Target: a volume per atom of 17.9 Å³ for WS2 (P6_3/mmc), within 0.1 Å³. The biaxial strain in the (0001) plane is varied. Runs use GFN1-xTB in tblite. Runs are available only at 0, +1.5, +3 and +4.5 %.

First run: 0 %, giving 17.1 Å³. So far the value is too low. The search moves to +1.5 % because stretching a crystal usually gives it more volume. Result: 17.5 Å³. A straight line through the last two runs reaches the target at about +3.0 %. The nearest setting available is +3 %. It gives 17.9 Å³. That is close enough to 17.9 Å³. Search done after three runs.